The task was to find which of 10 crystals that contain arsenic had a band gap of 1.28 eV, within 0.08 eV. The band gap was calculated with TPSS in VASP for one candidate at a time. Before these calculations, the structures were relaxed with PBEsol. The table below gives the mean atomic mass of every candidate, which was known beforehand.

```
candidate    structure  mean atomic mass (u)
TaMn6Al3As3      P-6m2                    63
BaNi2As2O8         R-3                    41
Ca4As2O         I4/mmm                    47
AlBAs2           P-4m2                    47
Li6SbAsO8           P2                    23
Li4CuAsF3       P6/mmm                    25
InWAs3            R-3c                   105
ZrAsP           Pmc2_1                    66
Ga3In2As4P       I-4m2                    77
Al3SbAsP          Imm2                    51
```

Among crystals that contain arsenic, earlier results indicated that the band gap was mostly smaller where the mean atomic mass was higher. The search was guided by this.

We started with TaMn6Al3As3, which gave 0.00 eV. With the result too low, we chose BaNi2As2O8, whose mean atomic mass of 41 u was lower. Its calculation gave 2.11 eV. Drawing a straight line through the last two results gave a mean atomic mass of about 50 u for the target. We chose Al3SbAsP, whose mean atomic mass of 51 u was nearest among those left, and obtained 1.15 eV. The result was below the target, and we moved to a lower mean atomic mass with Ca4As2O (47 u), which gave 1.23 eV. This was the crystal in question, found after four runs.